## Screening of crystals that contain zinc by formation energy

Which of 11 crystals that contain zinc has a formation energy of -1.613 eV/atom, within 0.090 eV/atom? Candidates were calculated one at a time with PBEsol in GPAW. Known values of the mean atomic mass for the candidates were as follows:

```
candidate	mean atomic mass (u)
ZnCu (CsCl type)	64
MgZnCd2Te4 (Pmm2)	103
TiZnCl6 (R-3)	41
ZnTe (wurtzite)	96
Zn4SiSn3As8 (C2)	78
Mg6ZnCdO8 (Cm)	28
Mg3ZnSi2O8 (Pmc2_1)	23
ZnGa2S4 (Ama2)	48
K4ZnAs2 (R-3m)	53
ZnH2SO5 (P-1)	20
TiZn2 (P6_3/mmc)	60
```

Earlier results for crystals that contain zinc showed that those with a higher mean atomic mass mostly had a higher formation energy. This guided the choice of candidates.

The search began with TiZn2, which gave -0.199 eV/atom. The value was above the target. A lower mean atomic mass was needed, and Mg3ZnSi2O8, at 23 u, gave -2.637 eV/atom. From the last two results, a linear estimate placed the target near a mean atomic mass of 39 u. The candidate closest to this, TiZnCl6 with 41 u, gave -1.381 eV/atom. Being too high, the result pointed to a lower mean atomic mass. Mg6ZnCdO8 (28 u) was calculated next and gave -2.286 eV/atom. No untried candidate was found with a mean atomic mass between 28 u and 41 u, the range in which the results and the search rule placed the wanted crystal. The nearest value recorded was -1.381 eV/atom, for TiZnCl6. The search was closed at that point.